Among 14 crystals of space group R32 that contain oxygen, I looked for one with a band gap of 1.0 eV to within 0.1 eV. The calculations were done with PBE in SIESTA, one candidate at a time.

For reference, these are the formation energies of the candidates, known from earlier calculations:

| candidate | formation energy (eV/atom) |
|---|---|
| GaInO3 | -1.7153 |
| SrHfAl2O6 | -3.1438 |
| CaHfAl2O6 | -3.1949 |
| Zr3O | -1.4602 |
| CaRu2SnO6 | -1.5285 |
| BaLaSn2O6 | -2.2578 |
| InPO3 | -0.9886 |
| Ba2Au3Bi3O8 | -1.0460 |
| LiTa2CuO6 | -2.3887 |
| CaHfRu2O6 | -2.0239 |
| LaYGa2O6 | -2.6904 |
| LaSn2PbO6 | -1.8331 |
| LaIn2BO6 | -1.9078 |
| BaHfAl2O6 | -3.0223 |

For crystals of space group R32 that contain oxygen, earlier results suggest that the formation energy and the band gap mostly move in opposite directions: a higher formation energy tends to mean a smaller band gap. I chose the candidates with this in mind.

I started with LaIn2BO6, which gave 0.5 eV.

Too low, so the search moved to a lower formation energy. The next candidate, BaLaSn2O6 with -2.2578 eV/atom, gave 0.0 eV.

The result for BaLaSn2O6 did not follow the rule of thumb and moved away from the target. The formation energy is clearly not the only thing that matters, so I kept going. Since the result is below the target, I moved to a lower formation energy and took LaYGa2O6 (-2.6904 eV/atom), which gave 3.4 eV.

A straight line through the last two results puts the target at a formation energy of about -2.3850 eV/atom. Of the candidates left, LiTa2CuO6 comes nearest, at -2.3887 eV/atom, and it gave 0.9 eV.

With 0.9 eV, LiTa2CuO6 meets the target of 1.0 eV. In all, this took four runs.